Finding the pressure that gives ZrO2 (P4_2/nmc) a chosen lattice parameter a

The question is which pressure brings the lattice parameter a of ZrO2 (P4_2/nmc) to 3.5734 Å, within 0.0020 Å. Runs with PBEsol in Quantum ESPRESSO 7.5 are used to find it. Only the settings 0, 2.5, 5 and 7.5 GPa are accessible in the calculations.

The first run, at 0 GPa, gives 3.5849 Å. The value obtained so far was too high. It is known that pressure usually shortens the lattice parameters. The next run therefore used 2.5 GPa, on the side this points to. It gave 3.5728 Å. This result lies within the tolerance, so the search ends here.